Aim: the share of Ge replaced by Pb that brings the volume per atom of SnGeSiC (Cm) to 18.26 Å³, within 0.20 Å³. Method: r2SCAN in VASP 6.6.1. My calculations are restricted to the settings 0, 33.3, 66.7 and 100 %, so I cannot evaluate any value in between.

I start at 66.7 %. The result is 21.49 Å³.

The value is too high, but I do not yet know the direction. At 0 %, I obtain 18.30 Å³. That meets the target of 18.26 Å³ within the tolerance, and the search ends after two runs.